**A search for a target electron affinity of MgC2 (I4/mmm) by adjusting the thickness of a film with (001) faces**

At which thickness of a film with (001) faces does the electron affinity of MgC2 (I4/mmm) come to 4.853 eV, within 0.030 eV? This is answered with calculations using LDA in GPAW. All structures used here had first been relaxed with r2SCAN. At settings other than 8.4, 11.2, 14.1 and 16.9 Å, no runs could be done.

The search begins at 14.1 Å, and the result there is 5.001 eV.

Too high so far, and with only one run the direction is not known. A second run at 16.9 Å gives 5.093 eV.

The direction was wrong. A run on the other side, at 8.4 Å, gives 4.559 eV.

Since the results at 8.4 Å and 14.1 Å are on opposite sides of the target, 11.2 Å is tried next and gives 4.837 eV.

This meets the target within the tolerance, which ended the search.